Goal: a lattice parameter b of 6.72 Å for ScTa2GaO8 (Imm2), within 0.01 Å, by varying the pressure. All runs use PBE in VASP. Only the settings 0, 2.5, 5, 7.5 and 10 GPa are available for runs.

Starting at 0 GPa, the result is 6.75 Å.

The value is too high, and pressure usually shortens the lattice parameters. The next setting is therefore 2.5 GPa, with a result of 6.72 Å.

With this result inside the tolerance, the search for 6.72 Å is complete.